Which of 11 crystals of four elements has a band gap of 1.795 eV, within 0.200 eV? The band gap is calculated with HISS in the unnamed code, one candidate at a time. The crystal structures come from an earlier relaxation with HSE06. For all candidates the mean atomic mass is known beforehand:

```
candidate    structure  mean atomic mass (u)
BaY2NiO5          Immm                    50
La2MgHfO6          R-3                    58
Ga2In2Te5S          Cm                   104
Ba2ScAl3O8          P3                    38
Al3AgAs2Te2      P-4m2                    74
BaSrPb2O6         Imm2                    74
Y2ZnNiO6           R-3                    40
Cd3Hg2SeS4       I-4m2                    95
Li2HgSiSe4         I-4                    70
Li2HgSiSe4        Ama2                    70
Ag2GeTeS2         Imm2                    80
```

Earlier results for crystals of four elements show that those with a higher mean atomic mass mostly have lower values of band gap. This guides the choice.

The search starts with BaY2NiO5: 3.660 eV.

This is above the target. A candidate with a higher mean atomic mass should help, and Li2HgSiSe4 (I-4) has one, at 70 u. Its result is 3.319 eV.

The value is too high, so Ag2GeTeS2 is tried next for its higher mean atomic mass of 80 u. It gives 1.391 eV.

That is too low, so a crystal with a lower mean atomic mass comes next: Al3AgAs2Te2, with 74 u. It gives 1.821 eV.

This crystal is the one looked for, found after four runs.